Goal: among 14 crystals that contain tellurium, find one with a volume per atom of 16.67 Å³, within 0.70 Å³. Volume per atom is calculated one candidate at a time with PBE in GPAW. Mean atomic mass is already known for all candidates:

| candidate | structure | mean atomic mass (u) |
|---|---|---|
| CuBiTe2 | P3m1 | 131.93 |
| Te5Se | C2 | 119.50 |
| Zn2HgTeSe2 | P3m1 | 102.82 |
| MgHg2Te3 | I-4m2 | 134.71 |
| TlSbTe2 | R-3m | 145.34 |
| AsTe | rock salt | 101.26 |
| Sc2TeO2 | I4/mmm | 49.90 |
| Hg4TeS3 | P-43m | 128.27 |
| GaTlTe2 | I4/mcm | 132.33 |
| GaTlTeS | Pm | 108.44 |
| ZnCd2Te2Se | P3m1 | 104.06 |
| WSnTe8 | P422 | 132.33 |
| Al2TeO6 | P4_2/mnm | 30.84 |
| Ba2CuTeO2 | P4/mmm | 82.97 |

Among crystals that contain tellurium, earlier results link a higher mean atomic mass to a larger volume per atom in most cases. The search uses this to pick the next candidate.

1. Starting point Zn2HgTeSe2, result 27.74 Å³.
2. The result is above target, so Sc2TeO2, with a lower mean atomic mass of 49.90 u, is next. It gives 16.42 Å³.

This crystal meets the target within tolerance. The search stops here.